Which of the crystals that contain fluorine has the wanted band gap

The aim is a band gap of 4.25 eV, within 0.30 eV, among 9 crystals that contain fluorine. Each candidate gets its own revPBE calculation in Elk 10.4.9. No relaxation was part of these runs. The structures had already been relaxed with PBEsol.

Below, each candidate with its mean atomic mass, which is known beforehand.

| candidate | mean atomic mass (u) |
|---|---|
| BeF2 (P3_121) | 15.7 |
| CaF2 (fluorite) | 26.0 |
| AgF (rock salt) | 63.4 |
| K2CrF6 (Fm-3m) | 27.1 |
| BeF2 (fluorite) | 15.7 |
| Rb2CrF6 (Fm-3m) | 37.4 |
| ScInF6 (R-3) | 34.2 |
| RbKCrF6 (F-43m) | 32.3 |
| AlF3 (ReO3 type) | 21.0 |

Among crystals that contain fluorine, a higher mean atomic mass has mostly gone with a smaller band gap in earlier results, so the choice is made with that in mind. A first calculation on Rb2CrF6 returns 0.00 eV. Too low. Next is AlF3, which has a lower mean atomic mass (21.0 u), giving 7.76 eV. The two most recent results, joined by a straight line, point to a mean atomic mass of roughly 28.4 u. K2CrF6, with 27.1 u, is the nearest remaining candidate, and its calculation gave 0.00 eV. The linear estimate from the last two results is a mean atomic mass of about 23.8 u. Of the crystals left, CaF2, at 26.0 u, is nearest, and it gives 7.73 eV. No crystal found for the target of 4.25 eV. According to the guiding rule and the results collected, a suitable crystal would have its mean atomic mass somewhere from 26.0 u to 27.1 u. None of the remaining untried candidates has a mean atomic mass in that window. Closest was CaF2, at 7.73 eV.